Which of 13 crystals with the cubic Laves structure reaches a maximum zone-centre phonon frequency without LO shift of 381.24 cm⁻¹ within 4.00 cm⁻¹? We answer this by calculating each candidate in turn with LDA in SIESTA 5.4.2.

Earlier calculations give the mean nearest-neighbour distance of each candidate, as the table lists.

| candidate | mean nearest-neighbour distance (Å) |
|---|---|
| HfIr2 | 2.7176 |
| NaCu2 | 2.6149 |
| TiV2 | 2.6025 |
| HfW2 | 2.8005 |
| SrRh2 | 2.8286 |
| TiZn2 | 2.5946 |
| ZnAu2 | 2.8132 |
| Cu2Ag | 2.5264 |
| HfMo2 | 2.7836 |
| NaAg2 | 2.8974 |
| ScNi2 | 2.5131 |
| ScAu2 | 2.8519 |
| MgCu2 | 2.5558 |

Earlier results for crystals with the cubic Laves structure show that those with a larger mean nearest-neighbour distance mostly have a lower maximum zone-centre phonon frequency without LO shift. This guides the choice of candidates. The search starts with ZnAu2 and yields 303.42 cm⁻¹. The value falls short, so we move to TiZn2, with a smaller mean nearest-neighbour distance of 2.5946 Å. It returns 384.03 cm⁻¹. It is the crystal the search is after, so no further candidate is checked.